Crystals of space group P1: a search by effective electron mass

Using mBJ in VASP, I calculate the effective electron mass of 10 crystals of space group P1 one by one until one comes to 0.65 mₑ, within 0.02 mₑ. I took crystal structures that had already been relaxed with PBEsol.

Before starting, I list the band gap of the candidates, which earlier calculations have already provided.

```
candidate    band gap (eV)
AlGaIn2Te6           1.147
AlGaIn2S6            2.520
Na2ZnSnO4            3.131
AlGaIn2Se6           1.681
SiGe2PbN4O2          2.747
Si3GeSeN4O           4.538
Si3GeAs4O2           1.323
SiGeSn2O8            4.071
GaInP2N4O2           4.094
ZrSi2GeN4O2          4.325
```

Among crystals of space group P1, earlier results show that a larger band gap mostly comes with a larger effective electron mass. So I use the band gap to decide which candidate to try. For Na2ZnSnO4, the first candidate, I get an effective electron mass of 0.49 mₑ. Too low. The next candidate should have a larger band gap, so I pick SiGeSn2O8 (4.071 eV), which gives 0.63 mₑ. SiGeSn2O8 meets the target with 0.63 mₑ, after two runs.